**Choosing the biaxial strain in the (0001) plane that gives Mg (hcp) a target c-axis phonon-limited resistivity at 300 K**

The aim is to find the biaxial strain in the (0001) plane at which the c-axis phonon-limited resistivity at 300 K of Mg (hcp) reaches 2.82 μΩ cm within 0.07 μΩ cm. Each run uses PBEsol in the unnamed code. Only the settings -3, -1.5, 0, +1.5 and +3 % are available for calculation.

Starting at 0 %, the result is 3.42 μΩ cm.

The result is above the target. A second run at +1.5 % is needed to find the direction. It gives 3.84 μΩ cm.

A linear estimate from the last two runs places the target near -2.1 %. The run at -1.5 %, the nearest available setting, gives 3.10 μΩ cm.

A linear estimate gives about -2.6 %. The nearest setting that can be used is -3 %. It gives 2.85 μΩ cm.

This result matches the target of 2.82 μΩ cm within the tolerance. The search ends here, after four runs.

All runs described above are collected in the following table in chronological order.

```
strain (%)  c-axis phonon-limited resistivity at 300 K (μΩ cm)
0                                                         3.42
1.5                                                       3.84
-1.5                                                      3.10
-3                                                        2.85
```